# Picking a crystal with a set elastic constant C11 from crystals of space group I4/mmm

Which of these 12 crystals of space group I4/mmm has an elastic constant C11 of 476.19 GPa, give or take 10.00 GPa? One candidate at a time, PET-OMAD-S calculations in UPET answer that. From earlier calculations, the volume per atom of each candidate is already known:

| candidate | volume per atom (Å³) |
|---|---|
| YSc2AlN4 | 11.40 |
| YRu2P2 | 15.23 |
| Al3Cu | 14.76 |
| CaRh2Si2 | 16.31 |
| TlCu2Se2 | 20.12 |
| Ti2WN3 | 9.52 |
| Rb2Mg5Sn3 | 29.56 |
| ScZr2C3 | 12.63 |
| HfPd2 | 16.49 |
| Cd2SnS3 | 20.91 |
| LaNi2P2 | 14.92 |
| Ba2SnO4 | 16.28 |

Earlier results for crystals of space group I4/mmm show that those with a larger volume per atom mostly have a lower elastic constant C11, which helps guide the choice.

The first candidate is Al3Cu, and its elastic constant C11 comes out as 130.08 GPa. With the last result too low, Ti2WN3 follows (volume per atom 9.52 Å³, which is smaller), and it gives 473.43 GPa. Close enough: this is the crystal that was wanted.